For Ca2SiO4 (Pnma), we seek the biaxial strain in the (001) plane at which the density equals 3.06 g/cm³ within 0.01 g/cm³, using rigid-ion Morse calculations in LAMMPS. For reference, the available settings are -4.5, -3, -1.5 and 0 %, and no others.

At -1.5 %, the first calculation yields 3.00 g/cm³. So far the result is too low, and stretching a crystal usually lowers its density. The search therefore continues with -3 %, and the value becomes 3.06 g/cm³. This lies within the tolerance, so the search ends after two runs.